Using PBEsol in VASP, we look for the share of F replaced by H at which the longitudinal speed of sound of LiF (rock salt) comes to 7.91 km/s, with a tolerance of 0.07 km/s. Only the settings 0, 33.3, 50, 83.3 and 100 % are open to us for calculations.

We start at 100 % and obtain 10.80 km/s. I start at one end of the range, and the result is too high. This leaves settings on one side only. With 50 %, the value becomes 8.10 km/s.

We are moving the right way but have not yet reached the target, so we continue to 33.3 % and obtain 7.75 km/s. Settings 33.3 % and 50 % sit next to each other, and their results enclose 7.91 km/s. Neither one is close enough, so the search ends without a match. The nearest result comes from 33.3 % (7.75 km/s). Interpolating linearly between them gives about 41 %.